Runs with rigid-ion Morse in LAMMPS are used to pin down the biaxial strain in the (001) plane at which the strain normal to the plane of ZrSiGe2O8 (Cmmm) equals -0.46 %, to within 0.09 %. We can run at -1.6, -0.8, +0.8 and +1.6 % and at no other settings.

At +1.6 % the calculation returns -0.85 %. Current result too low. Physically, a crystal that is stretched in a plane usually gets thinner across it. That points towards -0.8 %, which returns 0.48 %.

On a straight line through the last two results, the target would lie at about +0.90 %. The nearest setting to hand is +0.8 %. It gives -0.44 %. That is near enough to -0.46 %. Search finished after three runs.

Summary of the runs, in chronological order:

| strain (%) | normal strain (%) |
|---|---|
| 1.6 | -0.85 |
| -0.8 | 0.48 |
| 0.8 | -0.44 |